### Searching among crystals that contain hydrogen for a prescribed mean nearest-neighbour distance

Which of 10 crystals that contain hydrogen has a mean nearest-neighbour distance of 1.53 Å, within 0.03 Å? We calculate the mean nearest-neighbour distance one candidate at a time with r2SCAN+rVV10 in VASP.

The mean atomic mass of each candidate is already known and listed below.

| candidate | mean atomic mass (u) |
|---|---|
| TiH2 (I4/mmm) | 16.63 |
| ZnH6C2 (P2_1/c) | 10.61 |
| H4CN2O (P-42_1m) | 7.51 |
| AlSiPbH (P3m1) | 65.82 |
| ScHO2 (Cmc2_1) | 19.49 |
| InHO2 (Pmn2_1) | 36.96 |
| GeH4 (P2_12_12_1) | 15.33 |
| GeH4 (C2/c) | 15.33 |
| MnH2O2 (P-3m1) | 17.79 |
| InH2N (P3m1) | 32.71 |

Guided by earlier results for crystals that contain hydrogen, in which the mean nearest-neighbour distance is mostly larger where the mean atomic mass is higher, the search proceeds accordingly. First, TiH2 is calculated, yielding 1.91 Å. This is too high, so a crystal with a lower mean atomic mass follows: H4CN2O, with 7.51 u. It gives 1.08 Å. The last two results, joined by a straight line, point to a mean atomic mass of roughly 12.45 u. ZnH6C2, with 10.61 u, is nearest among those left and returns 1.19 Å. This is too low, so a crystal with a higher mean atomic mass follows: GeH4 (P2_12_12_1), with 15.33 u. It gives 1.52 Å. The search concludes with this crystal, which matches the target.